The task is to find the share of P replaced by N at which Ga2AsP (P3m1) has a mean nearest-neighbour distance of 2.18 Å, to within 0.01 Å. The calculations use PBE in the unnamed code. Only the settings 0, 33.3, 66.7 and 100 % are available for runs.

A first run at 33.3 % returns 2.24 Å. Since the value is too high and the direction is unknown, we try 0 %. This gives 2.41 Å. The last step went the wrong way. The next run, on the other side at 66.7 %, gives 2.18 Å. The value is close enough to the target, so the search ends after three runs.

All runs from this section are collected in the following table in the order they were carried out.

```
share replaced (%)	mean nearest-neighbour distance (Å)
33.3	2.24
0	2.41
66.7	2.18
```